Using the unnamed code with r2SCAN, we determine the biaxial strain in the (001) plane at which the minimum direct gap of Y3NbO7 (Cmcm) comes to 3.514 eV, allowing a tolerance of 0.004 eV. Runs are limited to 0, +0.8, +1.6 and +2.4 %, and no intermediate settings are available.

A first calculation is made at 0 % and gives 3.424 eV. A value that is too low at the outermost setting leaves only one direction for the search. The next run therefore used +1.6 %, and the value obtained was 3.489 eV. A linear estimate from the last two results places the target near +2.22 %. We therefore run at +2.4 %, the closest available setting, and obtain 3.514 eV. The result is within the tolerance of the target value, so no further runs are needed.